I looked for one of 11 crystals that contain silver with a formation energy of -1.979 eV/atom within 0.080 eV/atom, calculating the candidates one by one with r2SCAN in VASP.

Here are the mean nearest-neighbour distances of the candidates, as known from previous calculations:

| candidate | structure | mean nearest-neighbour distance (Å) |
|---|---|---|
| Ag3Au3Sn2 | Pmm2 | 2.8716 |
| Al6Cu5Ag | Pmmm | 2.5995 |
| Na3AgC2O6 | P-6m2 | 1.6787 |
| BaSrAgSbO6 | I-4 | 2.1373 |
| Cs6CuAgO2 | P-6m2 | 3.0653 |
| Cs2NaAgF6 | Fm-3m | 2.3284 |
| AgBi3As2Te2 | P-4m2 | 2.8506 |
| NbAg | R-3m | 2.8317 |
| AgSbTeSe | I-4m2 | 2.8591 |
| CoAg2SiTe4 | I-4 | 2.6092 |
| Ag6SbPS6 | R3 | 2.3549 |

Earlier results for crystals that contain silver show that those with a larger mean nearest-neighbour distance mostly have a higher formation energy, and I used that to guide the choice. AgBi3As2Te2 was calculated first and gave a formation energy of 0.096 eV/atom. With the result too high, I turned to BaSrAgSbO6, which has a smaller mean nearest-neighbour distance (2.1373 Å), and obtained -1.960 eV/atom. This crystal fits the target, so no further candidates needed checking.